This part concerns ZrTiPb2O6 (I4/m). Using PBEsol calculations in Quantum ESPRESSO, I search for the biaxial strain in the (001) plane at which its mean nearest-neighbour distance is 2.1149 Å, give or take 0.0010 Å. For this question I am limited to the settings -1.2, 0, +1.2 and +2.4 %, and I cannot place runs between them.

At 0 % I get 2.1097 Å.

The value so far was too low. Since stretching a crystal usually moves its atoms apart, I moved to +2.4 %, on the side this points to, and obtained 2.1208 Å.

A straight line through the last two runs reaches the target at about +1.1 %. The nearest available setting is +1.2 %, which gives 2.1150 Å.

This result lies within the tolerance, and I ended the search at this point.